At which biaxial strain in the (0001) plane does the in-plane stress of Hg6TeSe3S2 (P3m1) come to 0.680 GPa, within 0.200 GPa? We find out with r2SCAN in VASP 6.6.1. We restrict the search to the settings we can compute, which are -2, -1, +1 and +2 %.

The first run, at -1 %, gives -0.826 GPa. Here more stretching needs more tensile stress. Our result is too low, so +2 % is the sensible next step. It yields 1.550 GPa.

A straight line through the last two runs reaches the target at about +0.9 %. The nearest available setting is +1 %. It gives 0.782 GPa. The result is within the tolerance, so no further run is needed.